Calculations with PBEsol in CP2K were used to find the biaxial strain in the (001) plane that brought the density of CaPb3 (Cu3Au type) to 9.247 g/cm³, within 0.009 g/cm³. Only the settings -3, -2, -1 and 0 % were available for runs.

The first run, at −1 %, gave 9.181 g/cm³. Result too low. Because stretching a crystal usually lowers its density, the search moved to −3 %, which returned 9.295 g/cm³. A linear estimate placed the target at about −2.2 %. The run was made at −2 % instead, as the nearest possible setting, and gave 9.243 g/cm³. The search ended here, since the result was inside the tolerance. Total: three runs.

The runs were as follows, in the order they were done.

| strain (%) | density (g/cm³) |
|---|---|
| −1 | 9.181 |
| −3 | 9.295 |
| −2 | 9.243 |